# Screening crystals of space group P1 that contain nitrogen by band gap

Using r2SCAN in VASP 6.6.1, we calculate the band gap of candidates from a set of 11 crystals of space group P1 that contain nitrogen, one at a time, until one lies within 0.100 eV of 3.148 eV. The geometries come from an earlier relaxation with PBE.

Each candidate comes with a known mean atomic mass, listed below.

| candidate | mean atomic mass (u) |
|---|---|
| Al10GaBN12 | 21.6 |
| Zn4SiGeSn2N8 | 44.5 |
| TiSi2GeN4O2 | 26.5 |
| Al5BN6 | 19.1 |
| Zr2N2O | 45.3 |
| HfSi2GeN4O2 | 39.5 |
| Mg4HfSi2SnN8 | 35.2 |
| HfSi4PbN8 | 43.6 |
| Zn4Si2GeSnN8 | 38.8 |
| Mg4Si2GeSnN8 | 28.5 |
| TaNbAl2N4O2 | 41.6 |

Within crystals of space group P1 that contain nitrogen, earlier results link the two properties. Crystals with a higher mean atomic mass mostly have a smaller band gap, and we pick the next candidate with this in mind.

The search begins with Zr2N2O. Its band gap is 2.322 eV.

Too low. We pick Zn4Si2GeSnN8, whose mean atomic mass is lower at 38.8 u, and obtain 2.314 eV.

The result for Zn4Si2GeSnN8 breaks the rule of thumb, a reminder that the mean atomic mass is not the only factor. The search continues. Since the result is too low, the next candidate should have a lower mean atomic mass. We take Mg4HfSi2SnN8 (35.2 u) and get 2.808 eV.

To bring the result up, we choose Mg4Si2GeSnN8, whose mean atomic mass of 28.5 u is lower. Its result is 3.146 eV.

That matches the target within the tolerance, and the search ends with this crystal.